For W2TeSe3 (P3m1), we searched for the strain along [1-100] under uniaxial stress yielding a volume per atom of 22.05 Å³ within 0.03 Å³, with each run calculated at the rev-vdW-DF2 level in VASP 6.6.1. Runs can be carried out only at -1.2, 0, +1.2 and +2.4 %, with no intermediate settings.

Starting at 0 %, we obtain 21.74 Å³. With the current value too low, the choice of the next setting follows from the fact that stretching a crystal usually gives it more volume. Accordingly, +2.4 % is calculated next and yields 22.07 Å³. Since this is within the tolerance, the search is complete after two runs.